# CdCl2 (P-4m2): ionisation energy against number of layers

Which number of layers brings the ionisation energy of CdCl2 (P-4m2) to 7.84 eV? We accept results within 0.01 eV. Each run is done with the unnamed plane-wave code at the PBE+D3(BJ) level. Runs are only possible at 1, 2, 3 and 5 layers.

Starting point: 5 layers. This gives 7.80 eV. Run one sat at the edge of the available settings. The value it gave was too low. So the search can only move one way from here. Next up is 3 layers, which gives 7.83 eV. That is close enough to 7.84 eV. We stop after two runs.